At what pressure does the change in volume per atom of Sb2Te2S (Cm) reach -4.893 %, within 0.400 %? We answer this with rev-vdW-DF2 calculations in VASP 6.6.1. We can carry out calculations at 1.5, 3, 4.5 and 6 GPa, and at no other settings.

We started at 4.5 GPa, which gives -10.728 %. This falls short of the target. To find the direction, a second run at 3 GPa was needed, and it gives -8.117 %.

A straight line through the last two runs reaches the target at about 1.1 GPa. The nearest available setting is 1.5 GPa, which gives -4.784 %. That meets the tolerance, and the search finishes after three runs.